I looked for the thickness of a film with (110) faces at which the mean nearest-neighbour distance of Ba3ZnP2S (P4/mmm) comes to 2.7042 Å, within 0.0010 Å, using PBE in Quantum ESPRESSO. We can only run the calculations at 6.6, 9.9, 13.2 and 16.5 Å.

Run one, at 16.5 Å: 2.7298 Å. With the first run at the limit of the range giving a value that was too high, every remaining setting lies on one side of it. Next in line was 13.2 Å, which gave 2.7247 Å. Since the last step helped but not enough, the next setting is 6.6 Å, which gives 2.7037 Å. That is close enough to 2.7042 Å, so no further runs are needed.